### Which of the crystals that contain iodine has the wanted linear thermal expansion coefficient at 300 K

Which of these 13 crystals that contain iodine has a linear thermal expansion coefficient at 300 K of 39.6 ×10⁻⁶/K, within 1.0 ×10⁻⁶/K? We find out by calculating one candidate after another with PBEsol in VASP.

For every candidate, the shear modulus is available from earlier calculations. They are listed below.

| candidate | structure | shear modulus (GPa) |
|---|---|---|
| LiI | rock salt | 15 |
| Ba2PI | R-3m | 15 |
| KI | rock salt | 6 |
| K2IBr | P4/mmm | 7 |
| K4ICl3 | Pm-3m | 8 |
| LiIO3 | P6_3 | 28 |
| Sr2PI | R-3m | 20 |
| Ca6As2PI3 | C2/m | 22 |
| RbIO3 | R3m | 18 |
| Rb4I3Br | Pm-3m | 6 |
| KNa3I4 | Pm-3m | 8 |
| Cs2RbI3 | P-3m1 | 8 |
| Rb4ICl3 | Pm-3m | 7 |

In earlier results for crystals that contain iodine, shear modulus and linear thermal expansion coefficient at 300 K mostly move in opposite directions: a higher shear modulus, a smaller linear thermal expansion coefficient at 300 K. That tells us where to look.

We start with Rb4I3Br, which gives 44.0 ×10⁻⁶/K.

The result is above the target, so we move to a higher shear modulus. K4ICl3 has 8 GPa and gives 47.0 ×10⁻⁶/K.

That is further off, although the shear modulus of K4ICl3 pointed the other way. So the shear modulus is only a guide. The search continues. Since that is too high, we pick a crystal with a higher shear modulus, namely LiI at 15 GPa. It gives 45.8 ×10⁻⁶/K.

Too high. So next a crystal with a higher shear modulus: RbIO3, whose shear modulus is 18 GPa. It gives 38.9 ×10⁻⁶/K.

That matches the target of 39.6 ×10⁻⁶/K, so this crystal is the one, found after four runs.